We look for the pressure at which FeNiB (Ima2) has a maximum atomic spin moment of 2.04 μB. A difference of 0.01 μB is allowed. The runs use PBEsol in CP2K 2026.2. The choice is limited to 0, 4, 8 and 16 GPa. A run at a setting in between is not possible.

We begin with 0 GPa and obtain 2.09 μB. The first setting lies at the end of the range. Its value is too high. So the search continues on the one side that is left, with 4 GPa. This gives 2.04 μB. The result lies within the tolerance of the target value. We stop.